## Tuning the mean nearest-neighbour distance of Al2InP3 (P3m1) by biaxial strain in the (0001) plane

Using UPET and PET-OMAD-S, a series of runs was performed on Al2InP3 (P3m1) to locate the biaxial strain in the (0001) plane at which its mean nearest-neighbour distance equals 2.385 Å within 0.001 Å. Runs can be carried out at -3.6, -2.4, -1.2 and 0 % and at no other settings.

A first calculation at -2.4 % gives a value of 2.378 Å. The result up to this point is too low. Given that stretching a crystal usually moves its atoms apart, the setting 0 % is taken next, and it gives 2.391 Å. Fitting a straight line to the two most recent points suggests about -1.1 %. The closest setting that can be used is -1.2 %, where the result is 2.385 Å. As this lies within the tolerance around the target value, 2.385 Å, the search stops here after three runs.

For reference, the runs are summarised below in the order of their execution.

| strain (%) | mean nearest-neighbour distance (Å) |
|---|---|
| -2.4 | 2.378 |
| 0 | 2.391 |
| -1.2 | 2.385 |